The question is simple: for which pressure does the density of H3C4N (P-1) come to 1.424 g/cm³, within a margin of 0.010 g/cm³? Calculations with r2SCAN+D3(BJ) in the unnamed code supply the answer. The choice is limited, as the calculations can be carried out only at 0, 0.5, 1 and 1.5 GPa.

A first calculation at 1 GPa comes out at 1.496 g/cm³.

So far the value is too high. Since pressure raises the density, the next setting to try is 0.5 GPa, which gives 1.451 g/cm³.

Drawing a straight line through the two most recent results puts the target near 0.20 GPa. We run at 0 GPa, the closest setting on offer, and get 1.394 g/cm³.

No setting meets the target of 1.424 g/cm³. It lies between the values for the adjacent settings 0 GPa and 0.5 GPa, and both fall outside the tolerance. 0.5 GPa comes closest, with 1.451 g/cm³. A simple linear interpolation puts the crossing point at around 0.26 GPa.